## Adjustment of biaxial strain in the (10-10) plane to meet a density specification for Zr2Nb4C3N3 (P3m1)

The task is to locate the biaxial strain in the (10-10) plane at which Zr2Nb4C3N3 (P3m1) reaches a density of 7.730 g/cm³, with a tolerance of 0.030 g/cm³. Calculations were done with PBE in GPAW. Only the following settings can be checked: -2.4, -1.2, 0, +1.2 and +2.4 %.

The first run, at +2.4 %, gives 7.422 g/cm³.
So far the value is too low, and stretching a crystal usually lowers its density. On that basis 0 % is next. Outcome: 7.675 g/cm³.
The trend is right but the step was too small, so −1.2 % was tried next, giving 7.807 g/cm³.
The search ends without a match. The target of 7.730 g/cm³ lies between the results for −1.2 % and 0 %, two neighbouring settings, but neither is within tolerance. The closest is 0 %, with 7.675 g/cm³. A straight line between the two results reaches the target at about −0.5 %.